### Screening crystals of two elements by Young's modulus

Looking among 13 crystals of two elements for a Young's modulus of 239.2 GPa within 10.0 GPa. Young's modulus is calculated for one candidate at a time, with PET-MAD-S 1.6 in UPET. Each candidate already has a calculated volume per atom, listed below.

| candidate | structure | volume per atom (Å³) |
|---|---|---|
| YAs | rock salt | 24.646 |
| AuGe2 | fluorite | 20.475 |
| Ge9Sn | R3m | 24.237 |
| ReGe2 | C2/m | 16.207 |
| GaP | Pa-3 | 18.763 |
| MgAl | R-3m | 18.799 |
| TiSi | rock salt | 16.162 |
| VMo3 | Immm | 15.073 |
| TaW7 | P-4m2 | 16.416 |
| BeCd2 | Amm2 | 19.027 |
| SiC5 | P-3m1 | 7.161 |
| ThBi | CsCl type | 30.649 |
| TaPd8 | I4/mmm | 15.134 |

Earlier results for crystals of two elements show that those with a larger volume per atom mostly have a lower Young's modulus. This guides the choice.

GaP first: 143.3 GPa.

That is too low, so the next candidate has a smaller volume per atom: TiSi, with 16.162 Å³. It gives 107.1 GPa.

TiSi moved away from the target, against the rule of thumb, so volume per atom is not all that counts. The search continues. Since the result is too low, the next candidate has a smaller volume per atom. This is VMo3, at 15.073 Å³, and it gives 237.5 GPa.

It is within tolerance, so this is the crystal sought.